The task is to find the biaxial strain in the (0001) plane at which the strain normal to the plane of InBP2 (R3m) reaches -0.5 %, within 0.1 %. We answer this with LDA calculations in CP2K. You can pick from -2, -1, +1 and +2 %, and no other settings are possible for the runs.

Starting at -2 %, we obtain 1.2 %. It helps to remember that a crystal that is stretched in a plane usually gets thinner across it. Our value is too high, so +1 % is the next setting on the right side, and it gives -0.5 %. This is within the tolerance of the target, so the search stops here.